### Search among crystals that contain indium for a target band gap

This search covers 14 crystals that contain indium. It looks for a band gap of 0.61 eV, within 0.06 eV. Each run is an HSE06 calculation in PySCF 2.15.1 for a single candidate. Structures were not relaxed in this step. They had been relaxed beforehand with LDA.

The candidates and their known mean atomic masses are as follows.

```
candidate           mean atomic mass (u)
In2Cu2Se3S (C2)                    78.21
InAs (wurtzite)                    94.87
InN (wurtzite)                     64.41
InP (zinc blende)                  72.90
InN (zinc blende)                  64.41
In4SbP3 (P-43m)                    84.25
GaIn3P4 (P-43m)                    67.26
InSb (zinc blende)                118.29
In2SbN (P-4m2)                     91.35
In3SbP2 (P3m1)                     88.03
In2SbAs (P-4m2)                   106.58
In2SbP (P-4m2)                     95.59
GaInSbAs (P3m1)                    95.31
GaIn3As4 (P-43m)                   89.23
```

Guide for the search: earlier results for crystals that contain indium. In these, the band gap is mostly smaller where the mean atomic mass is higher. The first candidate is In2SbAs. Its band gap comes out as 0.23 eV. Since the value is too low, InAs follows. Its mean atomic mass of 94.87 u is lower. The calculation gives 0.40 eV. A linear estimate from the last two results gives a mean atomic mass of about 80.40 u. The closest remaining candidate is In2Cu2Se3S, with 78.21 u. Its result is 0.58 eV. This is the crystal looked for. The search concludes.